Data on MoSeS (P-3m1): strain along [0001] under uniaxial stress and the resulting band gap

The question is which strain along [0001] under uniaxial stress gives MoSeS (P-3m1) a band gap of 2.06 eV, within 0.01 eV. It is answered by calculations with PBE0, carried out in PySCF 2.15.1. All crystal structures were relaxed beforehand with PBE+D3(BJ). Calculations are available only at the following settings: 0, +1.5, +3 and +4.5 %.

The first run, at 0 %, gives 1.77 eV. The search proceeds to +1.5 % and obtains 1.87 eV. This follows from the first run, made at the edge of the range, having returned too low a value, which left only one side to explore. A linear estimate from the last two runs puts the target at about +4.3 %. The closest setting available is +4.5 %, and it gives 2.06 eV. This is within the tolerance, and the search ends after three runs.